Selecting among films with (11-20) faces by minimum direct gap

We search 12 films with (11-20) faces for one with a minimum direct gap of 5.777 eV. A deviation of up to 0.200 eV is accepted. Each candidate is calculated in turn with r2SCAN in GPAW 26.7.0. The table below gives the mean nearest-neighbour distance for each candidate. These values come from earlier calculations.

| candidate | crystal structure | film | mean nearest-neighbour distance (Å) |
|---|---|---|---|
| Ga3AlAs4(11-20) | P3m1 | 10.0 Å | 2.435 |
| Cd2HgTeS2(11-20) | P3m1 | 8.6 Å | 2.544 |
| BaAgAs(11-20) | P6_3/mmc | 9.0 Å | 2.808 |
| KClO3(11-20) | R3m | 11.4 Å | 1.759 |
| In2AsP(11-20) | R3m | 6.3 Å | 2.560 |
| AlGa2As3(11-20) | P3m1 | 4.0 Å | 2.392 |
| MgPbTeSe(11-20) | R3m | 4.3 Å | 2.682 |
| GaInAs2(11-20) | R3m | 4.2 Å | 2.454 |
| NaBiF4(11-20) | R-3m | 4.0 Å | 2.191 |
| Cs2O(11-20) | R-3m | 6.2 Å | 2.655 |
| ScCuTe2(11-20) | P3m1 | 6.4 Å | 2.633 |
| CdTe(11-20) | wurtzite | 13.8 Å | 2.792 |

Within films with (11-20) faces, crystals with a larger mean nearest-neighbour distance mostly show a smaller minimum direct gap. This comes from earlier results. It guides which candidate we try. We start with AlGa2As3(11-20). The calculation gives 2.209 eV. The value is too low. We therefore choose a crystal with a smaller mean nearest-neighbour distance. That crystal is KClO3(11-20), with 1.759 Å. It gives 5.724 eV. This crystal meets the target within the tolerance. No further candidates are needed.